We want to find the biaxial strain in the (001) plane at which Cu (fcc) attains a density of 9.082 g/cm³, to within 0.007 g/cm³. This is done with a series of calculations using SevenNet-0 in SevenNet 0.13.0. The settings available for the runs are limited to -2.25, -1.5, -0.75 and 0 %.

The search opens with a run at -1.5 %, and the result is 9.036 g/cm³. The result up to this point is too low. It is known that stretching a crystal usually lowers its density, so the setting has to be shifted accordingly, and with -2.25 % the calculation gives 9.084 g/cm³.

This lies within the tolerance of the target, so the search ends here. By interpolating between the results, we estimate that 9.082 g/cm³ exactly would correspond to about -2.219 %.